At which biaxial strain in the (0001) plane does the volume per atom of Sc2AlInN4 (R-3m) reach 10.66 Å³, within 0.03 Å³? Calculations with PBEsol in VASP answer this. The possible settings are -1.2, 0, +1.2 and +2.4 %, and no others.

First result: 11.23 Å³, at +2.4 %. The value so far is too high. Since stretching a crystal usually gives it more volume, the next setting is +1.2 %, which gives 11.03 Å³. From a straight line through the last two runs, the estimate is −1.0 %. The run at −1.2 %, nearest to it, gives 10.64 Å³. The result is within tolerance, which ends the search after three runs.

Every run, listed in the order it was made:

```
strain (%)  volume per atom (Å³)
2.4                        11.23
1.2                        11.03
−1.2                       10.64
```